At which biaxial strain in the (0001) plane does the minimum direct gap of Ga4Te3S (P3m1) come to 0.568 eV, within 0.006 eV? This is answered with calculations using PBE+D3(BJ) in VASP. At settings other than -3, -2, -1 and 0 %, no runs could be done.

Starting at 0 % gives a value of 0.498 eV. With the first run at the limit of the range and its value too low, only the settings on the far side were left to try. -1 % came next and gave 0.509 eV. Going in the same direction, the next run is at -2 %, since the last step was not large enough. The result is 0.565 eV. This is within the tolerance, so the search ended after three runs.